## Density across crystals of space group Cm

I used PBE in VASP 6.6.1 to find which of 16 crystals of space group Cm reaches a density of 2.3 g/cm³. The tolerance was 0.2 g/cm³, and each run covered one candidate. Each candidate's mean atomic mass is already available. I list them below.

```
candidate  mean atomic mass (u)
Si2B3                        18
ScAlN2                       25
KZnF3                        32
RbH2                         29
ScAl3N3                      24
In6O                        101
KF                           29
Zn3Se2S                      64
MgSe                         52
Al5GaAs6                     55
Be2Br3                       52
W4HS8                        76
Al3WB2                       48
ZnBe3Se                      34
Al2InAs3                     66
InP                          73
```

The choice was guided by earlier results for crystals of space group Cm. In those, a higher mean atomic mass mostly came with a higher density.

The first candidate is Al5GaAs6. Its density comes out as 3.8 g/cm³. That is too high. So the next candidate has a lower mean atomic mass: KF, at 29 u. It gives 2.4 g/cm³. That matches the target of 2.3 g/cm³. The search ends with this crystal, after two runs.